Which of 12 crystals of space group P4/mmm has an elastic constant C12 of 104 GPa, within 7 GPa, is determined by calculating the elastic constant C12 for one candidate at a time with PET-MAD-S 1.6 in UPET.

The formation energy of each candidate is known from earlier calculations and is listed below.

| candidate | formation energy (eV/atom) |
|---|---|
| Cs2HBr | -1.1758 |
| CaMgH4 | -0.3609 |
| TiVCN | -1.2424 |
| InPt6Sb | -0.3298 |
| InPt6P | -0.1819 |
| TiRu2W | -0.3328 |
| InPt6As | -0.2287 |
| AlTlAs2 | 0.0550 |
| SrLi4Se2Br2 | -1.6987 |
| CsKClF | -2.4205 |
| YH2F | -1.6511 |
| RbCu4Te3 | -0.3137 |

A trend is known from earlier results for crystals of space group P4/mmm: a higher formation energy mostly goes with a higher elastic constant C12. It is applied here to guide the choice. The search starts with InPt6Sb, which gives 146 GPa. A lower formation energy is sought because the last value is too high. The candidate CaMgH4 (-0.3609 eV/atom) is taken and gives 28 GPa. A higher formation energy is sought because the last value is too low. The candidate TiRu2W (-0.3328 eV/atom) is taken and gives 99 GPa. This crystal is therefore the one sought, and the search ends after three runs.